This search covers 10 crystals that contain sodium. The target band gap is 6.3 eV, with a tolerance of 0.2 eV. One candidate at a time is calculated with PBE, using FLEUR MaX-R8.1. The structures used here were not relaxed with the same method. Their relaxation had been done with PBEsol. We know the mean atomic mass of each candidate in advance. The table shows these values.

```
candidate            mean atomic mass (u)
BaNa3Sr2P3 (Amm2)                    52.7
NaHg2 (cubic Laves)                 141.4
CsNa2CuSe2 (P4mm)                    66.7
NaF (rock salt)                      21.0
K3NaCl4 (Pm-3m)                      35.3
NaYSe2 (R-3m)                        67.5
NaLiMgGeO4 (Cm)                      23.9
Na3LiI4 (P-43m)                      72.9
Na2Li2SeO (R3m)                      25.8
NaNbO3 (R3c)                         32.8
```

Earlier results for crystals that contain sodium show a pattern. Those with a higher mean atomic mass mostly have a smaller band gap. This guides our choice among them.

First, NaLiMgGeO4 is calculated. Its band gap is 3.2 eV. Since the result is too low, the next candidate has a lower mean atomic mass. It is NaF, whose mean atomic mass is 21.0 u. The calculation gives 6.3 eV. The result lies within the tolerance. So this is the crystal sought.